Suppose we want the lattice parameter c of TiSi (Pnma) to be 4.974 Å, within 0.002 Å. At which share of Ti replaced by Ta does this happen? We find out through calculations with MACE-MPA-0, run in MACE. Only 0, 6.25, 12.5 and 25 % are available as settings for the runs, and any answer must be chosen from among them.

The first run is made at 25 % and gives a value of 4.988 Å. Since the first run sat at the edge of the available settings and its value was too high, all remaining candidates lie on one side. Of these, 12.5 % comes next, and it gives 4.977 Å.

If we draw a straight line through the two most recent results, it meets the target near 9.1 %. We therefore run at 6.25 %, the closest available setting, and get 4.968 Å. No setting hits the target 4.974 Å within the tolerance. It lies between the results for 6.25 % and 12.5 %, two neighbouring settings, and 12.5 % is the nearer of them, with 4.977 Å. A straight line between those two results would meet the target at about 10.4 %.